# Screening crystals of space group P-6m2 that contain sulfur by band gap

This entry follows a search among 13 crystals of space group P-6m2 that contain sulfur for a band gap of 2.25 eV, to within 0.08 eV. Each candidate was calculated in turn with HSE06@PBE in GPAW. Be aware that the structures were not relaxed with the same method. The relaxation was done earlier with PBEsol. The mean atomic mass of every candidate is already known and is listed below.

| candidate | mean atomic mass (u) |
|---|---|
| CdZnS2 | 60.48 |
| NaLiS2 | 23.51 |
| Mg3ZnS4 | 33.32 |
| MgPbSeS | 85.63 |
| CdPb4S5 | 110.15 |
| Mg3CdS4 | 39.20 |
| Na3LiS4 | 25.52 |
| Ba3SeS2 | 92.51 |
| YNbSN2 | 48.38 |
| Y2Se2S | 73.56 |
| GaInBi2S6 | 79.49 |
| Y2GaInS6 | 55.47 |
| Na2Be3S4 | 22.36 |

Within crystals of space group P-6m2 that contain sulfur, the mean atomic mass and the band gap have mostly moved in opposite directions in earlier results: a higher mean atomic mass, a smaller band gap. That helps decide where to look.

First in line is MgPbSeS. Its band gap is 1.14 eV.

The value falls short, which points to a crystal with a lower mean atomic mass. Next is YNbSN2 (48.38 u), giving 1.15 eV.

The result lies below the target. We therefore moved to a lower mean atomic mass and tried NaLiS2 (23.51 u), which gives 2.21 eV.

So this is the crystal we were after, and no further candidates need checking.